## Candidates among crystals that contain arsenic for a wanted cohesive energy

Here is how I searched 10 crystals that contain arsenic for a cohesive energy of 3.712 eV/atom, within 0.050 eV/atom. The runs used AFQMC in the unnamed plane-wave code, one candidate at a time. Before these runs, the structures were relaxed with a different method, r2SCAN. For guidance I used the mean atomic mass, which is known for all of them:

| candidate | mean atomic mass (u) |
|---|---|
| Al6AsN5 (P31m) | 25.6 |
| Al3InAs4 (Amm2) | 61.9 |
| MgInAsSe (R3m) | 73.3 |
| Al3InAs4 (Pmm2) | 61.9 |
| Mg2AsN3 (Cmc2_1) | 27.6 |
| CaBiAsO6 (P312) | 46.7 |
| Al2In2As3P (Amm2) | 67.4 |
| GaAs (zinc blende) | 72.3 |
| BAs (wurtzite) | 42.9 |
| AgAsN2 (I-42d) | 52.7 |

Among crystals that contain arsenic, a higher mean atomic mass mostly goes with a lower cohesive energy. That guides the choice here.

The first run was for Mg2AsN3. It gave a cohesive energy of 4.145 eV/atom.

The result was above the target. So I went to a higher mean atomic mass and chose BAs (42.9 u). That gave 4.625 eV/atom.

The rule of thumb failed for BAs. Its result moved away from the target, so mean atomic mass doesn't decide everything. The search went on. To bring the value down, Al2In2As3P is chosen (mean atomic mass 67.4 u, higher). Result: 3.570 eV/atom.

The value was too low, so the next candidate needed a lower mean atomic mass. Al3InAs4 (Pmm2) has 61.9 u. Its result was 3.701 eV/atom.

That matches 3.712 eV/atom within the tolerance. This is the one. It took four runs.